Target: a mean nearest-neighbour distance of 2.639 Å for Al2InSb3 (P3m1), within 0.003 Å, reached by adjusting the pressure. Method: MACE-MPA-0+D3(BJ), in MACE 0.3.16. We can perform runs at 0, 1.5, 3 and 4.5 GPa, but at no other settings.

We begin at 0 GPa, which yields 2.677 Å. The value so far is too high. Since pressure usually brings the atoms closer together, the next run moves to 3 GPa, which gives 2.637 Å. The result lies close enough to the target of 2.639 Å, and the search stops after two runs.